We sought the biaxial strain in the (10-10) plane at which the density of La2O3 (P-3m1) reaches 6.71 g/cm³, within 0.01 g/cm³, using r2SCAN+D4 calculations in the unnamed plane-wave code. No setting other than -2.4, -1.2, 0, +1.2 and +2.4 % is accessible to the calculations.

The starting point was -2.4 %, which gave 6.77 g/cm³. So far the result is too high. It is known that stretching a crystal usually lowers its density. The search therefore moves to 0 %. There the value is 6.64 g/cm³. A linear estimate from the last two runs places the target near -1.3 %. We used the nearest available setting, -1.2 %, and obtained 6.71 g/cm³. This meets the tolerance. In total, the search required three runs.